In this exercise, the share of P replaced by As is varied until the lattice parameter a of Au4Pb2SbP3 (Cm) lies within 0.0200 Å of 11.9489 Å. The lattice parameter a is calculated with PET-MAD-S 1.6 in UPET. Runs can only be set up at the following settings: 0, 33.3, 66.7 and 100 %.

We start at 100 % and obtain 12.1292 Å. Since the starting setting was an extreme one and its result came out too high, the search can only move in one direction. Trying 66.7 % gives 11.9574 Å. This result lies within the tolerance, and the search ends here.